## Finding the strain along [010] under uniaxial stress that gives Si3GeSn4 (Pm) the required mean nearest-neighbour distance

To find the strain along [010] under uniaxial stress that gives Si3GeSn4 (Pm) a mean nearest-neighbour distance of 2.5610 Å (within 0.0005 Å), we ran a series of PBE calculations in VASP 6.6.1. Keep in mind that the calculations are available at -3, -2, -1 and 0 % and at no other settings.

We start at −1 %. This gives 2.5646 Å. At this point the result is too high. It is known that stretching a crystal usually moves its atoms apart. Following that, the next run uses −3 %, and the value there is 2.5574 Å. Fitting a straight line to the last two runs gives about −2.0 %. The nearest available setting, −2 %, yields 2.5610 Å. This falls inside the tolerance, so no further runs are needed. In total the search took three runs.